Find the biaxial strain in the (0001) plane for which the minimum direct gap of Sc2AlInO6 (R3) equals 3.59 eV, within 0.02 eV. The calculations use LDA and run in VASP. The runs can be done at 0, +0.5, +1 and +1.5 %. No other settings are possible.

We start at +1 %. The result is 3.46 eV. The value is below the target. We do not yet know the direction. A second run at +1.5 % gives 3.35 eV. By a linear estimate, the target is reached at about +0.41 %. We take +0.5 %, the nearest setting. The run gives 3.58 eV. The target of 3.59 eV is reached within the tolerance. The search ends after three runs.